### Finding the pressure that gives NbVO5 (Cm) a chosen lattice parameter c

The aim is to find the pressure at which NbVO5 (Cm) has a lattice parameter c of 3.926 Å, within 0.010 Å. The runs were made with PBE in CP2K 2026.2. Only the settings 0, 4, 8, 12 and 16 GPa are available for runs.

A first run is made at 0 GPa. It gives 4.164 Å. Here the value is too high, and pressure usually shortens the lattice parameters. This points to 4 GPa as the next setting, which yields 4.034 Å. A linear estimate from the last two results places the target near 7.3 GPa, so the next run is at 8 GPa, the closest setting. It gives 3.969 Å. Drawing a straight line through the two latest points puts the target at roughly 10.6 GPa. At 12 GPa, the nearest available setting, the result is 3.924 Å. The target, 3.926 Å, is reached within the tolerance, so the search ends.